For ZnCdBi4O12 (Pm), the aim is an in-plane stress of -1.33 GPa, within 0.20 GPa, and the biaxial strain in the (100) plane needed for it is sought through calculations with PBE in VASP. Runs could be performed at -1.6, -0.8, +0.8 and +1.6 % and at no other settings.

To begin with, a run at +1.6 % gives 2.27 GPa. The value so far was too high. Since more stretching needs more tensile stress, the next run moved to +0.8 %, which gave 1.18 GPa. Drawing a straight line through the last two results puts the target near -1.04 %, so the next run is at -0.8 %, the closest setting available. It gives -1.26 GPa. The result falls within the tolerance, which concluded the search.